Going through films with (010) faces that contain tellurium to match a band gap

Let's search 15 films with (010) faces that contain tellurium for one whose band gap comes to 1.700 eV, within 0.090 eV, calculating one candidate at a time with r2SCAN in VASP 6.6.1. So we start from what earlier calculations give for the mean nearest-neighbour distance of each candidate:

| candidate | crystal structure | film | mean nearest-neighbour distance (Å) |
|---|---|---|---|
| Ag4TeSe(010) | Pc | 4.3 Å | 2.552 |
| ZnCd2Te2Se(010) | Imm2 | 4.4 Å | 2.607 |
| ZnCdHgTe3(010) | Imm2 | 4.5 Å | 2.678 |
| Pb4Te2SeS(010) | C2/m | 8.8 Å | 2.868 |
| ZnHg2Te3(010) | Imm2 | 20.6 Å | 2.707 |
| Pb3TeSe2(010) | C2/c | 19.8 Å | 3.017 |
| Zn5Te4Se(010) | Cm | 4.2 Å | 2.496 |
| BeCd4Te3Se2(010) | Cm | 8.6 Å | 2.534 |
| PbTe(010) | NiAs type | 7.7 Å | 3.080 |
| Cd4TeSeS2(010) | Cm | 10.7 Å | 2.567 |
| GeSnTe2(010) | Cm | 8.6 Å | 2.827 |
| Mg3ZnCd2Te6(010) | Cm | 20.4 Å | 2.729 |
| Al2GaInTe3Se(010) | Immm | 8.8 Å | 2.841 |
| ZnInAgTe3(010) | Cm | 4.5 Å | 2.635 |
| GeSnSb2Te5(010) | Cm | 9.3 Å | 2.854 |

Here is what guides the choice: among films with (010) faces that contain tellurium, a larger mean nearest-neighbour distance mostly goes with a smaller band gap, going by earlier results.

The search opens with ZnHg2Te3(010), with a band gap of 0.665 eV. The result lies below the target. The next candidate therefore has a smaller mean nearest-neighbour distance, namely Zn5Te4Se(010) at 2.496 Å, and gives 2.880 eV. A linear estimate from the last two results suggests a mean nearest-neighbour distance of roughly 2.608 Å. The nearest remaining candidate is ZnCd2Te2Se(010), with 2.607 Å, and it gives 1.884 eV. A straight line through the last two results puts the target at a mean nearest-neighbour distance of about 2.628 Å. Of the candidates left, ZnInAgTe3(010) is nearest, at 2.635 Å, and gives 1.762 eV. That matches 1.700 eV, so the search ends here after four runs.